The aim is to find the strain along [001] under uniaxial stress that brings the volume per atom of ZrHf3S8 (C2/m) to 21.79 Å³, within 0.02 Å³. Each run is a PET-OMat-S+D3(BJ) calculation in UPET 0.3.1. For reference, the available settings are -0.8, 0, +0.8 and +1.6 %, and no others.

A first run is made at 0 %. The result is 21.58 Å³.

A value that is too low calls for a change of setting, and stretching a crystal usually gives it more volume. The next choice is +1.6 %, with a result of 21.78 Å³. That is close enough to the target of 21.79 Å³, and the search stops here.